The aim is to identify one of 8 crystals of four elements with a band gap of 2.79 eV, accurate to 0.07 eV, and r2SCAN calculations in GPAW 26.7.0 are carried out candidate by candidate. Structural relaxation preceded the calculations and was performed with LDA. Listed below is the known mean atomic mass of each candidate crystal.

| candidate | structure | mean atomic mass (u) |
|---|---|---|
| Al2Ga3As3P2 | Cm | 55 |
| AlIn3B2As6 | Cm | 70 |
| ZnGa2Se2S2 | Cmm2 | 61 |
| NaTi2BiO6 | P4mm | 42 |
| BaCuSF | P4/nmm | 63 |
| SrHfGa10Co2 | Pmmm | 77 |
| Ga4Sb2AsP | I-4 | 79 |
| AlGa2InS6 | R3 | 47 |

Among crystals of four elements, earlier results indicate that a higher mean atomic mass mostly goes together with a smaller band gap, which served as a guide in selecting the next candidate. The search starts with Al2Ga3As3P2, for which the calculation gives 1.74 eV. As the result falls short of the target, the search turns to a crystal with a lower mean atomic mass, namely NaTi2BiO6 (42 u), and obtains 2.75 eV. This value matches the target of 2.79 eV within the tolerance, so this crystal is the one sought.